The target is a change in volume per atom of −5.77 % for RuMoN2 (P3m1), with a tolerance of 0.20 %. We vary the pressure and compute each setting with PBEsol in the unnamed plane-wave code. Runs are possible only at 5, 10, 15 and 20 GPa, and the search therefore stays within this set.

Starting at 15 GPa, we find −4.49 %. This is too high, and one run does not show which way to go, so we make a second run at 10 GPa. It gives −3.14 %. A linear estimate from the last two runs places the target near 19.7 GPa. We run at 20 GPa, the closest setting available, and obtain −5.75 %. That meets the tolerance, so no further run is needed.